Task: among 10 crystals of space group Cm that contain phosphorus, find one with a bulk modulus of 56.2 GPa, within 0.7 GPa. Method: PBEsol. Program: VASP. One candidate per run. Known values of formation energy from earlier calculations are given in the table for each candidate.

```
candidate,formation energy (eV/atom)
AlGa2SbP2,-0.310
TaNb3As2P2,-0.895
AlIn3SbAsP2,-0.187
In4SbAsP2,-0.133
Al3GaIn2As3P3,-0.362
In2CdSnAs3P,-0.139
In6AsP5,-0.199
Al2InAs2P,-0.379
In4SbAs2P,-0.141
GaSb3P4,0.038
```

Among crystals of space group Cm that contain phosphorus, a higher formation energy mostly goes with a lower bulk modulus, according to earlier results. We use this to choose the next candidate. Start with In2CdSnAs3P. The run gives 57.5 GPa. The result is too high. Next is a crystal with a higher formation energy: In4SbAsP2, with −0.133 eV/atom. It gives 55.9 GPa. This crystal meets the target. The search is complete.